Selecting a crystal with a target band gap from crystals of space group Cm

Among 11 crystals of space group Cm, the aim was to find one with a band gap of 2.88 eV within 0.10 eV. The band gap was calculated for one candidate at a time with r2SCAN in the unnamed code. The geometries used here were taken from earlier relaxations with PBE. The table below lists the mean atomic mass, known in advance for each candidate.

```
candidate     mean atomic mass (u)
TaNb3W4Mo4                     132
Y2TaNO8                         42
AlGa3B2P6                       37
In2Ni3Sb2                       93
Al2Ga2AsN3                      39
FePdPt                         119
Sc2Al2GaInN6                    34
Al2GaN3                         28
HfTa4NbN6                       90
Al2AsP                          40
Sc2GaInO6                       37
```

Earlier results for crystals of space group Cm had shown a tendency for those with a higher mean atomic mass to have a smaller band gap, and the search made use of this.

1. The search began with FePdPt, which gave 0.00 eV.
2. The result was too low, so a crystal with a lower mean atomic mass was chosen next: Y2TaNO8, with a mean atomic mass of 42 u. It gave 0.44 eV.
3. The value was below the target. A crystal with a lower mean atomic mass, Al2GaN3 at 28 u, was calculated next and yielded 3.72 eV.
4. A straight line through the last two results placed the target at a mean atomic mass of about 32 u. Of the remaining candidates, Sc2Al2GaInN6 came closest (34 u) and gave 2.72 eV.

The search ended without a match. From the results obtained and the rule that guided the search, the mean atomic mass of the wanted crystal was expected to lie between 28 u and 34 u, but none of the untried candidates fell in that range. The closest result was that of Sc2Al2GaInN6, at 2.72 eV.